## Strain along [001] under uniaxial stress required for a target uniaxial stress in SrSnO3 (cubic perovskite)

We want to find the strain along [001] under uniaxial stress that brings the uniaxial stress of SrSnO3 (cubic perovskite) to 3.46 GPa, within 0.40 GPa. The uniaxial stress is calculated with PBE, using Quantum ESPRESSO. Calculations can be run only at the following settings: -2, -1, +1 and +2 %.

The search begins at +2 %. The result is 4.43 GPa. With the result too high, the choice of the next setting follows from the fact that more stretching needs more tensile stress. Running -1 % gives -2.58 GPa. The results at -1 % and +2 % bracket the target. A run at +1 %, between them, gives 2.34 GPa. Since +1 % and +2 % are adjacent settings and their results enclose 3.46 GPa without meeting the tolerance, no setting satisfies the search. The nearest result, 4.43 GPa, belongs to +2 %. Linear interpolation between the two results suggests about +1.5 % for 3.46 GPa.

The following table gives each run in turn, in the same order as the calculations were done.

```
strain (%)	uniaxial stress (GPa)
2	4.43
-1	-2.58
1	2.34
```